# Worked exercise: setting the film height of GaS (single layer) through the biaxial strain in its plane

The exercise asked at which biaxial strain in its plane the film height of GaS (single layer) reached 4.484 Å, within 0.006 Å. Calculations with r2SCAN+SOC in the unnamed plane-wave code were used to answer it. The available settings were 0, +1.2, +2.4 and +3.6 %, and no calculations were made between or beyond them.

The search started with a run at 0 %, which gave 4.567 Å.

With the first run at the end of the available range and its result too high, every remaining candidate lay on one side. We took +2.4 % next and obtained 4.484 Å.

With the result inside the tolerance around the target of 4.484 Å, the search finished after two runs.